Using PBEsol in Quantum ESPRESSO 7.5, we search for the strain along [001] under uniaxial stress at which the minimum direct gap of LaScPbO4 (I4mm) comes to 2.000 eV, allowing a deviation of 0.010 eV. The calculations cover only the settings -1.5, 0, +1.5 and +3 %.

The search opens with a run at +3 %. It yields 1.907 eV.

With the first run at the outermost setting and its value too low, all remaining settings lie on a single side. The calculation therefore continues with +1.5 %, which yields 1.995 eV. Here the result reaches the target of 2.000 eV within the tolerance, and the search ends.